Suppose we want a crystal with an effective electron mass of 0.303 mₑ, give or take 0.030 mₑ, among 12 crystals that contain nitrogen. We calculate the effective electron mass of the candidates one by one with LDA, using GPAW. Before these calculations, the structures had been relaxed with another method, PBE. For each candidate, the band gap is known from previous calculations. These values are collected here.

```
candidate     structure  band gap (eV)
GaAlN2             P3m1           2.77
Ti2N2O           Cmc2_1           2.01
HfSiGeN4             Pm           1.85
Sc5Ga2N7           C2/m           0.39
Si5GeN8              Pm           3.85
YGaIn2N4             Cm           0.39
SiGeC4N8          P-43m           4.32
YAl2InN4           Pmm2           0.46
SiGePbN4             Pm           0.46
Zr2Si2GeSnN8         Pm           1.73
ScInN2             P3m1           0.82
ZrSi2GeSn2N8         Pm           1.28
```

A useful guide here comes from earlier results for crystals that contain nitrogen. In these, a larger band gap is mostly found together with a larger effective electron mass, and we chose candidates accordingly. The calculation for HfSiGeN4, the first candidate, gives 0.385 mₑ. Since we are above the target, we look for a smaller band gap. For ZrSi2GeSn2N8 it is 1.28 eV, and the result is 0.300 mₑ. This is the crystal we were looking for, so the search ends here after two runs.